**Finding the biaxial strain in the (0001) plane that gives LiO (P6_3/mmc) a target density**

The task is to find the biaxial strain in the (0001) plane at which LiO (P6_3/mmc) has a density of 2.28 g/cm³, to within 0.01 g/cm³. The density is calculated with PBEsol in CP2K. Calculations can only be carried out at the following settings: -1.5, -0.75, 0, +0.75 and +1.5 %.

The search begins with a run at 0 %, which gives 2.35 g/cm³.

The value so far is too high. Since stretching a crystal usually lowers its density, the next setting to try is +1.5 %, which gives 2.28 g/cm³. That result is close enough to 2.28 g/cm³, and the search stops after two runs.